### Finding the biaxial strain in the (0001) plane that gives Al2AsP (R3m) the wanted density

Question: at which biaxial strain in the (0001) plane does Al2AsP (R3m) reach a density of 2.98 g/cm³, to within 0.01 g/cm³? The answer comes from PBEsol calculations run in Quantum ESPRESSO 7.5. Keep in mind that results exist only at 0, +1, +2 and +3 %.

The first run, at 0 %, gives 3.07 g/cm³. The value so far is too high. Since stretching a crystal usually lowers its density, the next setting to try is +1 %, which gives 3.02 g/cm³. Drawing a straight line through the last two results puts the target near +1.8 %. The nearest setting we can use is +2 %, with a result of 2.98 g/cm³. That is within the tolerance, so the search stops here.